We want to know the share of O replaced by S for which the volume per atom of Zr2HfTiO8 (C222) comes to 16.1 Å³ within 0.4 Å³. Calculations with PBEsol, carried out in VASP, will tell us. Keep in mind that runs are available only at 0, 25, 50, 75 and 100 %, so the answer has to be one of these values.

As a starting point we take 0 %, and the result is 13.4 Å³. Run one took an extreme setting and fell short. Settings on one side are all that is left. Trying 50 % gives 17.6 Å³. A linear estimate from the last two runs puts the target at roughly 32 %. The nearest setting available is 25 %, which gives 16.3 Å³. This lies within the tolerance of the target, so the search ends here.